**Selecting among crystals of two elements by entropy at 298 K**

The goal is an entropy at 298 K of 17.5 J/(K·mol of atoms), within 0.9 J/(K·mol of atoms), and the candidates are 14 crystals of two elements. Calculations with PBEsol in VASP 6.6.1 are done for one candidate at a time. The following table gives the mean nearest-neighbour distance of the candidates, based on earlier calculations.

```
candidate	structure	mean nearest-neighbour distance (Å)
Ni2Si	I4/mmm	2.28
GaP	wurtzite	2.35
NiB	Pnma	1.95
CaSi2	CdI2 type	2.59
BaSi2	P4_332	2.73
TaPt	P4/mmm	2.79
Ir3Ru	Cu3Au type	2.70
LaHg2	P6/mmm	3.06
AlN	zinc blende	1.90
GaSb	wurtzite	2.64
Pt2W	Immm	2.72
IrSn2	fluorite	2.75
LuPd3	Cu3Au type	2.83
ZrAl	P4/mmm	2.97
```

Among crystals of two elements, a larger mean nearest-neighbour distance has mostly gone together with a higher entropy at 298 K in earlier results, and the search uses this to choose the next candidate. The first candidate is AlN, and its entropy at 298 K comes out at 10.3 J/(K·mol of atoms). That is too low. A candidate with a larger mean nearest-neighbour distance is needed, so Ni2Si (2.28 Å) comes next and gives 24.8 J/(K·mol of atoms). Since the value is too high, the next choice is NiB, with a smaller mean nearest-neighbour distance of 1.95 Å. The result is 17.5 J/(K·mol of atoms). The result lies within the tolerance, which makes this the crystal the search set out to find.